Find, with MACE-MPA-0 in MACE, the pressure that gives NbAlO4 (P2_1/c) a volume per atom of 9.33 Å³ within 0.02 Å³. Runs can be made at 0, 3, 6 and 9 GPa only.

At 0 GPa: 9.66 Å³. Value too high. Since pressure lowers the volume per atom, next: 3 GPa, giving 9.54 Å³. A linear estimate puts the target at about 8.2 GPa, so 9 GPa is next and gives 9.34 Å³. The target of 9.33 Å³ is met within the tolerance, and the search stops here.